Which biaxial strain in the (001) plane gives BAs (zinc blende) the strain normal to the plane we want

The target is a strain normal to the plane of -1.3 % for BAs (zinc blende), within 0.1 %. I varied the biaxial strain in the (001) plane and calculated each setting with PBEsol in VASP. At the moment the only settings I can compute are -2.4, -1.2, +1.2 and +2.4 %.

Starting at -2.4 %, I got 1.3 %.
The current value is too high. The relevant fact here is that a crystal that is stretched in a plane usually gets thinner across it. Following it, the next setting is -1.2 %. That run gives 0.6 %.
Drawing a straight line through the last two points puts the target near +2.1 %. The nearest setting I can use is +2.4 %. It gives -1.3 %.
This one is within the tolerance. The search is finished.